## Crystals of space group P3m1 that contain selenium: screening by elastic constant C11

The aim is to find, among 13 crystals of space group P3m1 that contain selenium, one with an elastic constant C11 of 75 GPa (tolerance 1 GPa). Candidates are calculated one by one using SevenNet-0 in SevenNet.

The table below lists the formation energy of each candidate, taken from earlier calculations.

| candidate | formation energy (eV/atom) |
|---|---|
| MgCdSeS | -0.9837 |
| Hg6SeS5 | -0.1402 |
| MgHg2SeS2 | -0.5220 |
| MgZnSe2 | -0.9728 |
| Cd3HgSeS3 | -0.5199 |
| Zn5HgSe2S4 | -0.6499 |
| Mg6TeSe5 | -1.1822 |
| Cd5HgSe2S4 | -0.5496 |
| Mg2ZnCd3Se2S4 | -0.8799 |
| Hg6TeSe5 | -0.2016 |
| Mg3Cd3Se2S4 | -0.9740 |
| MgHg5Se3S3 | -0.3644 |
| Cd2TeSe | -0.5444 |

Earlier work on crystals of space group P3m1 that contain selenium suggests that their formation energies and elastic constants C11 mostly move in opposite directions, a higher formation energy going with a lower elastic constant C11. That guided the selection here.

Starting with Mg2ZnCd3Se2S4, the calculated elastic constant C11 is 73 GPa.

Too low. Moving to a lower formation energy, the search takes MgZnSe2, at -0.9728 eV/atom, which returns 75 GPa.

The result lies within the tolerance, which makes this the crystal being looked for.